We look for a crystal among 12 crystals that contain tungsten whose maximum zone-centre phonon frequency without LO shift is 1065 cm⁻¹, within 20 cm⁻¹. The maximum zone-centre phonon frequency without LO shift is calculated with LDA, using VASP, for one candidate after the other. The table below collects the mean nearest-neighbour distance of the candidates, taken from earlier calculations.

\begin{tabular}{lrr}
\hline
candidate & structure & mean nearest-neighbour distance (Å) \\
\hline
NiW & P4/mmm & 2.612 \\
TiTaW2 & Cmm2 & 2.701 \\
WSi2 & I4/mmm & 2.585 \\
VW & Cmmm & 2.600 \\
Ta2WN3 & R32 & 2.193 \\
WO3 & ReO3 type & 1.895 \\
WO3 & P4/nmm & 1.834 \\
TiWO4 & I-4m2 & 1.941 \\
NbNiWMo & F-43m & 2.667 \\
TaW2 & I4/mmm & 2.727 \\
HfWN & P31m & 2.113 \\
WSi2 & P6\_422 & 2.553 \\
\hline
\end{tabular}

We can narrow the search with a trend seen in earlier results for crystals that contain tungsten: those with a larger mean nearest-neighbour distance mostly have a lower maximum zone-centre phonon frequency without LO shift.

The first candidate is VW, with a maximum zone-centre phonon frequency without LO shift of 288 cm⁻¹.

Since the result is below the target, we look for a smaller mean nearest-neighbour distance. WO3 (P4/nmm), at 1.834 Å, gives 1055 cm⁻¹.

This crystal is the one we were looking for, so the search ends after two runs.